Searching point defects in crystals that contain indium for a chosen change in volume per atom

We look for a change in volume per atom of -2.22 %, within 0.20 %, among 14 point defects in crystals that contain indium. Each candidate is calculated separately. The method is MACE-MPA-0, the program MACE. Earlier calculations give the distance to the site's neighbours of each candidate. The table below lists them.

| candidate | crystal structure | defect | mean distance to neighbours (Å) |
|---|---|---|---|
| ZnAlInSe4 | I-4 | As-doped, cell of 35 atoms | 2.501 |
| Al2GaInSb4 | Cm | Pb-doped, cell of 32 atoms | 2.931 |
| InP | zinc blende | B-doped, cell of 32 atoms | 2.135 |
| Ti3InN4 | Pm-3m | O-doped, cell of 32 atoms | 2.350 |
| Ga3InN4 | Pm | 16.7% Si | 1.811 |
| ScInN2 | R-3m | Zr-doped, +1.6% biaxial strain in the (0001) plane, cell of 28 atoms | 2.292 |
| In2PO5 | P-1 | N-doped, cell of 32 atoms | 1.579 |
| SrAl2InAs | P3m1 | Pb-doped, cell of 30 atoms | 2.887 |
| In5As2P2N | R3m | 12.5% Se | 2.748 |
| Ga2InAsP2 | Imm2 | Se-doped, cell of 30 atoms | 2.652 |
| Ga3InSb4 | R3m | Se-doped, cell of 32 atoms | 2.671 |
| GaInSb2 | P-4m2 | 25% Sn | 2.871 |
| GaInSbP | R3m | Zn-doped, cell of 28 atoms | 2.596 |
| AlGaInAs3 | Cm | Hg-doped, cell of 24 atoms | 2.650 |

For point defects in crystals that contain indium, earlier results link distance to the site's neighbours and change in volume per atom. Where the distance to the site's neighbours is larger, the change in volume per atom is mostly larger too. This helps us pick candidates. The first candidate is Zr-doped ScInN2. Its change in volume per atom comes out as -0.08 %. The value is above the target. Next comes Ga3InN4 with 16.7% Si, whose distance to the site's neighbours is smaller at 1.811 Å. The result is -2.18 %. This crystal meets the target of -2.22 %. The search ends after two runs.